Target: a mean nearest-neighbour distance of 2.3530 Å for ZnS (zinc blende), within 0.0008 Å. The biaxial strain in the (001) plane is varied. Runs use rev-vdW-DF2 in VASP. Runs are available only at -0.8, 0, +0.8 and +1.6 %.

Run 1 at -0.8 % gives 2.3384 Å. The value so far is too low. Since stretching a crystal usually moves its atoms apart, the next setting is 0 %. It gives 2.3434 Å. A straight line through the two latest runs meets the target at about +1.54 %. At +1.6 %, the nearest setting, the run gives 2.3535 Å. That is close enough to 2.3530 Å. Search done after three runs.

The runs above are collected in the following table, oldest first.

<table>
<tr><th>strain (%)</th><th>mean nearest-neighbour distance (Å)</th></tr>
<tr><td>-0.8</td><td>2.3384</td></tr>
<tr><td>0</td><td>2.3434</td></tr>
<tr><td>1.6</td><td>2.3535</td></tr>
</table>